Which of these 13 crystals of space group Amm2 has an effective hole mass of 0.21 mₑ, within 0.05 mₑ? We find out by calculating effective hole mass for one candidate after another with PBEsol in VASP.

Let's start from what we have: the minimum direct gap of every candidate, known from earlier calculations.

```
candidate     minimum direct gap (eV)
Mg2Pb4TeSe4S                      0.6
TiGeO3                            2.3
Ga3AlN4                           2.2
CaZnCd2O4                         0.5
VPb2BiO6                          1.2
Ba3SrZr2O8                        3.1
Sr2ZrPbO6                         1.3
Ga4As3P                           0.7
SrHf2PbSe6                        0.4
Hf2TlSbO6                         2.6
ScTaSn2O6                         2.4
NaLaZr2O6                         3.6
SnPN3                             1.5
```

Looking at earlier results for crystals of space group Amm2, we see that a larger minimum direct gap usually comes with a larger effective hole mass. That tells us where to look.

1. First up is Hf2TlSbO6: 0.70 mₑ.
2. The value being too high, the search turns to SnPN3, which has a smaller minimum direct gap (1.5 eV). Its calculated value is 0.86 mₑ.
3. So SnPN3 took us further from the target, even though minimum direct gap said otherwise. Minimum direct gap is only a rough guide, and the search continues. Since the result is above the target, we pick SrHf2PbSe6 with its smaller minimum direct gap of 0.4 eV. That gives 0.26 mₑ.

That's within the tolerance of the target, so we have found our crystal.